# Searching over biaxial strain in the (010) plane for a target minimum direct gap in Sr2ScNbO6 (Amm2)

Here we search for one setting. What biaxial strain in the (010) plane brings the minimum direct gap of Sr2ScNbO6 (Amm2) to 1.50 eV? We accept any result within 0.04 eV. The runs use SIESTA 5.4.2 with WC. The available settings are -3, -1.5, 0, +1.5 and +3 %. No values in between can be computed here.

First try: 0 %. This gives 1.37 eV. Too low. We need a second point to see which way the value moves. At +1.5 % it is 1.49 eV. This is close enough. At +1.5 % we get 1.49 eV, which meets the target. We needed two runs.